This search looked for the strain along [001] under uniaxial stress that gave InSb (Pmna) a density of 7.118 g/cm³, within 0.009 g/cm³. The density was calculated with PBEsol, using the unnamed plane-wave code. We were able to run the calculations at -3, -1.5, 0, +1.5 and +3 % and at no other settings.

The search began at 0 %, with a result of 7.199 g/cm³.

At this point the value was too high. From physics, stretching a crystal usually lowers its density. Following this, +3 % was run next and gave 7.117 g/cm³.

This result was close enough to the target of 7.118 g/cm³, and the search was stopped after two runs.